The question is which of 9 crystals that contain strontium has a formation energy of -2.6308 eV/atom, within 0.0800 eV/atom. To answer it, the formation energy is calculated with r2SCAN+rVV10 in the unnamed code, one candidate after the other.

Earlier calculations give the volume per atom for every candidate, as shown in the table.

```
candidate             volume per atom (Å³)
SrHf3O6 (P4/mmm)                     13.51
Sr2ZrHfO6 (Fm-3m)                    14.01
Sr2ZrTiO6 (P4/mmm)                   12.98
Sr2Ca2BiSbO (I4mm)                   27.85
Sr2NbBiO6 (Pmm2)                     16.51
SrTiO3 (P4mm)                        11.85
BaSr3Si8 (R32)                       23.64
SrMgNb2Pb2O9 (P-3m1)                 12.88
Sr3SiO (Pnma)                        25.34
```

Earlier results for crystals that contain strontium show that those with a larger volume per atom mostly have a higher formation energy. This guides the choice of candidates. Calculating Sr2Ca2BiSbO first gives a formation energy of -1.8629 eV/atom. Since the value is too high, we turn to BaSr3Si8, with a smaller volume per atom of 23.64 Å³. The result is -0.4509 eV/atom. For BaSr3Si8, the result moved away from the target. This shows that the volume per atom is not the whole story. The search goes on from here. To bring the value down, the search moves to a smaller volume per atom. With 11.85 Å³, SrTiO3 is chosen, and it gives -3.5317 eV/atom. A linear estimate from the last two results places the target near a volume per atom of 15.30 Å³. The closest remaining candidate is Sr2NbBiO6 (16.51 Å³), which yields -2.5996 eV/atom. This crystal meets the target within the tolerance, which ends the search after four runs.